I tried to identify which of 14 crystals that contain copper has a Debye temperature matching 243.9 K within 10.0 K. For this I ran SevenNet-l3i5 calculations in SevenNet, one candidate at a time.

Earlier calculations give the volume per atom for every candidate. I list them below.

| candidate | volume per atom (Å³) |
|---|---|
| ZnCuTe2 (P3m1) | 27.41 |
| Ba2CuO2F (R-3m) | 22.67 |
| Zn3CuO4 (Pm-3m) | 10.01 |
| Ni2Cu3 (C2/m) | 11.31 |
| Cu6AuSn (P4/mmm) | 13.90 |
| Co3Ni3Cu2 (P4mm) | 11.07 |
| ZnCu2SiO4 (P-3m1) | 10.94 |
| ZrAlCu2 (Heusler) | 15.22 |
| NbCu3SeS3 (R3m) | 21.68 |
| Lu4Zn2CuIr (R-3m) | 20.16 |
| Cu2PdPt (C2/m) | 13.89 |
| Cu3Si4O12 (Im-3) | 8.53 |
| AlCoCu (half-Heusler) | 14.19 |
| CdCu2SiSe2S2 (Fmm2) | 21.28 |

Since earlier results for crystals that contain copper show that a larger volume per atom mostly means a lower Debye temperature, I used the volume per atom to decide where to look next.

I started with Co3Ni3Cu2, which gave 449.0 K. To bring the result down, I went to Lu4Zn2CuIr, which has a larger volume per atom (20.16 Å³). Its result was 184.8 K. The value was too low. I therefore picked AlCoCu, with a smaller volume per atom of 14.19 Å³, and got 241.9 K. So this is the crystal I was searching for, and I stopped at this point.